## Searching crystals of three elements for a target formation energy

Task: find which of 12 crystals of three elements has a formation energy of -0.42 eV/atom within 0.06 eV/atom, calculating the formation energy with PBEsol in VASP for one candidate at a time.

The table lists the mean nearest-neighbour distance of every candidate, as known from earlier calculations.

| candidate | mean nearest-neighbour distance (Å) |
|---|---|
| Nb6CoRh (Pm-3) | 2.591 |
| LaHfN2 (R-3m) | 2.333 |
| Nb2AsP3 (Cm) | 2.492 |
| HfTiC (Cmmm) | 2.159 |
| LuVCd (Fmm2) | 2.899 |
| YGaPb (P-62m) | 2.867 |
| Al3Cu2Ir (Cmmm) | 2.554 |
| InCuTe2 (I-42d) | 2.620 |
| AgIrTe4 (P2_1/c) | 2.678 |
| In4SeS3 (Pm) | 2.542 |
| TaVCo6 (P-6m2) | 2.435 |
| ZnSn2O5 (Cmcm) | 2.015 |

Among crystals of three elements, a larger mean nearest-neighbour distance has mostly gone with a higher formation energy in earlier results, and the choice follows this.

For Nb2AsP3, tried first, the formation energy comes out at -0.73 eV/atom.

Too low. Next is InCuTe2, whose mean nearest-neighbour distance is larger (2.620 Å). Result: -0.22 eV/atom.

The last two results, joined by a straight line, point to a mean nearest-neighbour distance near 2.570 Å. Al3Cu2Ir, at 2.554 Å, comes nearest and gives -0.47 eV/atom.

The result meets -0.42 eV/atom within the tolerance, and this crystal is the one looked for.